# A target formation energy among crystals that contain tin

Among 11 crystals that contain tin, the aim is to find one with a formation energy of -2.072 eV/atom, within 0.090 eV/atom. The formation energy is calculated with MACE-MPA-0 in MACE 0.3.16, one candidate at a time. The starting point is the mean nearest-neighbour distance of each candidate, taken from earlier calculations. The table lists them.

<table>
<tr><th>candidate</th><th>structure</th><th>mean nearest-neighbour distance (Å)</th></tr>
<tr><td>Sn4Pb6Te6Se3S</td><td>C2</td><td>3.096</td></tr>
<tr><td>Ba3CdSn4O12</td><td>Pmm2</td><td>2.188</td></tr>
<tr><td>SnPb2Se3</td><td>I4/mmm</td><td>3.055</td></tr>
<tr><td>Li4CdAu2Sn</td><td>R3m</td><td>2.804</td></tr>
<tr><td>GeSn3</td><td>C2/c</td><td>2.903</td></tr>
<tr><td>Na6CdSn2</td><td>C2/m</td><td>3.073</td></tr>
<tr><td>Sn5SeS4</td><td>Immm</td><td>2.930</td></tr>
<tr><td>SrTi2SnO6</td><td>Fm-3m</td><td>2.136</td></tr>
<tr><td>Ag2AuSn</td><td>Heusler</td><td>2.940</td></tr>
<tr><td>Nb6GaSn</td><td>Pm-3</td><td>2.672</td></tr>
<tr><td>Hf2Ge3SnO9</td><td>P3m1</td><td>2.021</td></tr>
</table>

Earlier results for crystals that contain tin show that a larger mean nearest-neighbour distance mostly goes with a higher formation energy. This trend guides the choice of candidates.

GeSn3 is calculated first. The result is 0.094 eV/atom. The result is above the target. Moving to a smaller mean nearest-neighbour distance leads to Hf2Ge3SnO9, whose mean nearest-neighbour distance is 2.021 Å. The calculation gives -2.265 eV/atom. A linear estimate from the last two results places the target near a mean nearest-neighbour distance of 2.093 Å. The closest remaining candidate is SrTi2SnO6, at 2.136 Å. Its result is -2.831 eV/atom. For SrTi2SnO6, the value moved the wrong way. The mean nearest-neighbour distance alone does not determine the result. Further candidates are examined. Since the result is too low, a candidate with a larger mean nearest-neighbour distance is chosen. Ba3CdSn4O12 has a mean nearest-neighbour distance of 2.188 Å and gives -2.084 eV/atom. With this result the sought crystal is found. The search is complete.